Here we search 11 crystals that contain indium for a longitudinal speed of sound of 5.583 km/s, to within 0.050 km/s. Each candidate is calculated in turn with LDA, using CP2K 2026.2.

For every candidate, earlier calculations provide the mean nearest-neighbour distance, listed below.

| candidate | mean nearest-neighbour distance (Å) |
|---|---|
| GaInP2 (P3m1) | 2.404 |
| InAs (rock salt) | 2.810 |
| InBSb2 (P-4m2) | 2.448 |
| AlGaIn2Sb2As2 (Pmm2) | 2.559 |
| InC (rock salt) | 2.368 |
| Al2In2SbP3 (Pm) | 2.454 |
| AlIn3SbAsP2 (Cm) | 2.491 |
| AlInSbN (R3m) | 2.135 |
| GaInS3 (R3c) | 2.399 |
| Al2InSbAs2 (P3m1) | 2.526 |
| AlGaIn2S6 (R3) | 2.428 |

The choice is guided by a trend seen earlier for crystals that contain indium: those with a larger mean nearest-neighbour distance tend to have a lower longitudinal speed of sound.

The search opens with Al2In2SbP3, and the result is 5.144 km/s. Below target. Next is InC, chosen for its smaller mean nearest-neighbour distance (2.368 Å), and it gives 5.552 km/s. This is the crystal we were looking for, found after two runs.